Problem: at which biaxial strain in its plane does the maximum zone-centre phonon frequency without LO shift of HfTeS (single layer) reach 290.69 cm⁻¹, within 0.70 cm⁻¹? We answer this with calculations using PBE in GPAW. Only the settings -1, -0.5, 0, +0.5 and +1 % are available for the calculations.

We begin at 0 %. The result is 283.51 cm⁻¹. The value falls short of the target. We do not yet know the direction of change, so a second run is made at −1 %. The result is 290.69 cm⁻¹. This is within the tolerance. The search ends here.